Among 12 crystals of four elements, one is sought with a mean nearest-neighbour distance of 2.8531 Å, within 0.0300 Å. Since each mean nearest-neighbour distance must be calculated with rev-vdW-DF2 in CP2K, the candidates are taken one by one. The candidates and their known mean atomic mass are as follows.

```
candidate,structure,mean atomic mass (u)
Al4Bi2SbP,Pmm2,84.8
TaNbVSi6,P2,54.8
Cd3HgTe2S2,P3m1,107.1
Nb2WMoSe8,Pmm2,91.4
CaMgC2O6,R-3,18.4
AlGa2In3N6,Cm,49.6
NbWMoSi6,Fmm2,60.1
InAgAu2Sn4,P2/m,136.4
InGe4Bi3Te10,Pm,128.2
Pb6Te2SeS3,C2/m,139.5
ZrPtSe2S2,P-3m1,84.7
PtSnSe2S2,P2_1/m,89.3
```

In earlier results for crystals of four elements, the mean atomic mass and the mean nearest-neighbour distance mostly rise together: a higher mean atomic mass goes with a larger mean nearest-neighbour distance. This is used to select the next candidate. We begin with Pb6Te2SeS3, which gives 3.0755 Å. The result exceeds the target. The next candidate therefore has a lower mean atomic mass: InGe4Bi3Te10 (128.2 u), which gives 2.8801 Å. This agrees with the target of 2.8531 Å within the tolerance, which identifies the crystal sought after two runs.